### Data for ZnGeN2 (R-3m): in-plane stress against biaxial strain in the (0001) plane

Calculations with PBEsol in VASP were used to determine the biaxial strain in the (0001) plane at which the in-plane stress of ZnGeN2 (R-3m) reaches -13.87 GPa, within 1.00 GPa. No settings other than -2.4, -1.2, +1.2 and +2.4 % were considered in the calculations.

The first run, at +1.2 %, gives 6.02 GPa. The next run used -1.2 %, which gave -6.66 GPa. This setting was chosen on the side indicated by physics, since more stretching needs more tensile stress and the preceding value was too high. The last two runs, joined by a straight line, place the target at about -2.6 %. At -2.4 %, the nearest setting available, -14.07 GPa is obtained. The target is met: -2.4 % gives -14.07 GPa, after three runs in total.